BaSn2PbO6 (Amm2): biaxial strain in the (001) plane required for a given band gap

The biaxial strain in the (001) plane is sought at which the band gap of BaSn2PbO6 (Amm2) comes to 2.39 eV, within 0.03 eV. The band gap is calculated with HSE06@PBE in GPAW 26.7.0. Structural relaxation was done separately, with PBE. Given: calculations can be carried out at -1.6, -0.8, 0, +0.8 and +1.6 % and at no intermediate or further setting.

First result, at +0.8 %, is 2.13 eV. The value is too low. One run does not give the direction, so a second run follows at +1.6 %: 1.97 eV.

A straight line through the last two runs reaches the target at about −0.50 %. The nearest available setting is −0.8 %, which gives 2.38 eV. That meets the target: −0.8 %, with 2.38 eV, after three runs.

The following table gives every run above, in chronological order.

| strain (%) | band gap (eV) |
|---|---|
| 0.8 | 2.13 |
| 1.6 | 1.97 |
| −0.8 | 2.38 |